**Finding the strain along [001] under uniaxial stress that gives K2TaNbO6 (P4/mmm) the desired transverse strain**

Calculations with PET-OMat-S in UPET were used to determine at which strain along [001] under uniaxial stress the transverse strain of K2TaNbO6 (P4/mmm) comes to 0.41 %, within 0.04 %. Runs are available at -2.4, -1.2, +1.2 and +2.4 % and at no other settings, which means the setting in question can only be one of these.

The search begins at +1.2 %, where the result is -0.18 %.

It is known that a crystal that is stretched in one direction usually shrinks across it. With the current value too low, this pointed the search toward -1.2 %, and the run there gave 0.19 %.

A linear estimate from the last two results places the target near -2.6 %. The closest setting available is -2.4 %, where the value is 0.40 %.

That is close enough to 0.41 % to fall within the tolerance, and no further runs were needed.

For reference, the runs discussed so far are listed below in chronological order.

```
strain (%)  transverse strain (%)
1.2                         -0.18
-1.2                         0.19
-2.4                         0.40
```